Goal: find among 11 crystals of space group Cmcm that contain nitrogen a crystal whose mean nearest-neighbour distance is 2.1111 Å, within 0.0200 Å. Each candidate was calculated separately with r2SCAN in VASP 6.6.1.

For each candidate, the mean atomic mass was known beforehand:

```
candidate  mean atomic mass (u)
V3GeN                        48
LaCN2F                       40
Ti3CN2                       31
Hf2NbN3                      82
CrNO4                        22
HfTi2AlN                     63
Zr2HfAlN                     80
YSc2In2N5                    48
Ta3N5                        77
Sr2AuN                       97
Sc3AlInN5                    35
```

Among crystals of space group Cmcm that contain nitrogen, a higher mean atomic mass had mostly gone with a larger mean nearest-neighbour distance in earlier results, and we chose candidates accordingly. We started with HfTi2AlN, which gave 2.2563 Å. The value was above the target. We moved to a lower mean atomic mass and took V3GeN (48 u), which gave 2.1017 Å. This crystal met 2.1111 Å, which ended the search after two runs.